The question here is simple: which pressure gives ZnSiN2 (P-6m2) a density of 4.51 g/cm³, to within 0.02 g/cm³? We answer it step by step with rev-vdW-DF2 calculations in VASP 6.6.1. We are limited to a fixed set of settings here, namely 0, 1.5, 3 and 6 GPa, so no other values can be chosen.

At 0 GPa, the first run comes out at 4.18 g/cm³. With the value currently too low, we can use the fact that pressure raises the density. This points us to 3 GPa, which gives 4.37 g/cm³. Fitting a straight line to the last two runs puts the target at about 5.2 GPa. Running at the nearest available setting, 6 GPa, we obtain 4.52 g/cm³. This is near enough to 4.51 g/cm³, so we stop after three runs.